The volume per atom of Li7NbO6 (R3) is to be brought to 9.38 Å³, within 0.02 Å³, by adjusting the biaxial strain in the (10-10) plane. All runs use PET-OMAD-S in UPET 0.3.1. The admissible settings are limited to 0, +1, +2 and +3 %.

Starting at 0 %, the value obtained is 9.15 Å³. At this stage the result is too low. It is known that stretching a crystal usually gives it more volume. The search therefore moves to +2 %, where the value is 9.39 Å³. This lies within the tolerance, and the search ends here. An interpolation between the runs places the exact value of 9.38 Å³ at approximately +1.92 %.